The question is at which thickness of a film with (110) faces the mean nearest-neighbour distance of CeS (rock salt) reaches 2.749 Å, within 0.004 Å. It is answered by PBE calculations in the unnamed plane-wave code. The runs are restricted to 4, 10.1, 16.1 and 22.1 Å.

The first run is made at 16.1 Å, and 2.815 Å is obtained. The result is too high, and the direction cannot be told from a single run. At 10.1 Å, 2.802 Å is then found. The value moved toward the target without reaching it. Going further, to 4 Å, gives 2.751 Å. With this, the target of 2.749 Å is met within the tolerance, and the search is ended.